A chosen volume per atom for Cr3Fe3Sn2 (P-6m2), reached by varying the strain along [0001] under uniaxial stress

We look for the strain along [0001] under uniaxial stress that brings the volume per atom of Cr3Fe3Sn2 (P-6m2) to 14.11 Å³ (tolerance 0.01 Å³), calculating with PET-OMat-S in UPET. Calculations can be done at -2, -1, 0, +1 and +2 % and at no other setting.

We start at 0 % and get 14.04 Å³. So far the result is too low. We know that stretching a crystal usually gives it more volume. That points to +1 %, which gives 14.11 Å³. That matches 14.11 Å³ within the tolerance, so no more runs are needed.